Using PBEsol in VASP 6.6.1, I searched for the pressure at which HfTiO4 (Pmmn) has a lattice parameter c of 10.1157 Å, within 0.0100 Å. Only the settings 0, 2, 4 and 8 GPa are open to calculation here.

The first run, at 0 GPa, gives 10.2247 Å. So far the value is too high. Since pressure usually shortens the lattice parameters, I moved to 2 GPa, which gives 10.1647 Å. A straight line through the last two runs reaches the target at about 3.6 GPa. The nearest setting available is 4 GPa, which gives 10.1149 Å. I accepted this value, since it lies within the tolerance, and made no further runs.